The aim is to find the strain along [001] under uniaxial stress at which AgGaS2 (I-42d) has a volume per atom of 21.026 Å³, to within 0.007 Å³. Calculations use N12 in VASP. Only the settings -1.5, -0.75, 0, +0.75 and +1.5 % can be used.

We start at -1.5 %. The result is 20.956 Å³. The last result is too low, and stretching a crystal usually gives it more volume. The next setting is 0 %. It yields 21.027 Å³. The result meets the target of 21.026 Å³ within the tolerance. The search ends after two runs. An interpolation between runs puts the exact value of 21.026 Å³ at about -0.021 %.